**A target density among crystals of two elements**

This search goes through 11 crystals of two elements one at a time, calculating the density with MACE-MPA-0 in MACE, until one reaches 4.348 g/cm³ within 0.400 g/cm³. The candidates with their known mean atomic mass:

| candidate | mean atomic mass (u) |
|---|---|
| Si2Sn (P3m1) | 58.3 |
| AgAu (WC type) | 152.4 |
| TiO (WC type) | 31.9 |
| Ta3Cu2 (P-3m1) | 134.0 |
| AlCd (Fd-3m) | 69.7 |
| ZnH2 (rutile) | 22.5 |
| MoP2 (Pa-3) | 52.6 |
| Al3Ni2 (P-3m1) | 39.7 |
| RbSb2 (C2/m) | 109.7 |
| SnTe (rock salt) | 123.2 |
| W2Mo (P-3m1) | 154.5 |

Among earlier results for crystals of two elements, those with a higher mean atomic mass mostly have a higher density, which guides the choice here.

The search starts with AgAu, giving 14.100 g/cm³. Too high. A lower mean atomic mass should help, so MoP2 (52.6 u) comes next, giving 4.819 g/cm³. A straight line through the last two results puts the target at a mean atomic mass of about 47.5 u. Of those left, Al3Ni2 comes nearest (39.7 u), and it gives 4.756 g/cm³. That is too high, so next is a crystal with a lower mean atomic mass: TiO, at 31.9 u. It gives 5.503 g/cm³. With TiO the result drifted away from the target, against expectation from the mean atomic mass. So the mean atomic mass is not all that counts, and we went on. Since the result is too high, ZnH2 is chosen next for its lower mean atomic mass of 22.5 u. The result is 4.212 g/cm³. That identifies the crystal sought, and no further candidates are needed.